The target is a mean nearest-neighbour distance of 1.775 Å, within 0.030 Å, among 10 crystals that contain silicon. We evaluate the candidates singly with r2SCAN in the unnamed code.

The known mean atomic mass of all candidates appears in the table below.

```
candidate              mean atomic mass (u)
SiGe7 (P3m1)                          67.06
MoSiGe (P4/nmm)                       65.55
In2SiGeO7 (Imma)                      40.21
TaMo2SiC4 (P3m1)                      56.12
TiNiSi (half-Heusler)                 44.88
Ti3Cd2Ni3Si (Amm2)                    63.62
Si5PbC6 (P3m1)                        34.97
Si3Ge3Sn2 (Pc)                        67.45
SnSiO4 (Pnc2)                         35.13
HfTi2VSi4 (Pmmm)                      54.69
```

Earlier results for crystals that contain silicon show that those with a higher mean atomic mass mostly have a larger mean nearest-neighbour distance. This guides the choice of candidates. For Si3Ge3Sn2, the first candidate, we obtain a mean nearest-neighbour distance of 2.456 Å. Too high. The next candidate, In2SiGeO7, has a lower mean atomic mass (40.21 u) and yields 1.888 Å. Since the value lies above the target, we choose a lower mean atomic mass and calculate SnSiO4 (35.13 u), which gives 1.774 Å. This crystal meets 1.775 Å, and the search concludes.